Using VASP at the PBE level, we searched for the pressure giving AlGaIn2O6 (P-6m2) a volume per atom of 11.45 Å³, within 0.03 Å³. We can carry out calculations at 0, 3, 6 and 9 GPa, and at no other settings.

We started at 0 GPa, which gives 11.63 Å³. The value so far is too high. Since pressure lowers the volume per atom, the next run uses 6 GPa, which gives 11.27 Å³. A straight line through the last two runs reaches the target at about 3.0 GPa. The nearest available setting is 3 GPa, which gives 11.44 Å³. This is close enough to 11.45 Å³, and the search ends after three runs.